**The density of Rb2SbBr6 (Fm-3m) as a function of the biaxial strain in the (001) plane**

The question is at which biaxial strain in the (001) plane the density of Rb2SbBr6 (Fm-3m) reaches 4.33 g/cm³, within 0.01 g/cm³. Calculations with PBEsol in VASP 6.6.1 provide the answer. Calculations are available only at -3, -2, -1 and 0 %, so the search is confined to these settings.

At 0 %, the initial run yields 4.29 g/cm³.

It is known that stretching a crystal usually lowers its density. As the result so far was too low, the search continued with −1 %, yielding 4.33 g/cm³.

This is close enough to the target of 4.33 g/cm³, and the search ended after two runs.